At what strain along [0001] under uniaxial stress does the density of ZrHf5N6 (P-62m) reach 12.48 g/cm³, to within 0.01 g/cm³? Calculations with PBE in the unnamed code answer the question. The choice is limited, as the calculations can be carried out only at 0, +0.75, +1.5 and +2.25 %.

Starting at +0.75 %, we obtain 12.42 g/cm³.

Because stretching a crystal usually lowers its density, a value that is too low points towards 0 %. Running that setting yields 12.48 g/cm³.

This falls within the tolerance of the target, and the search ends after two runs.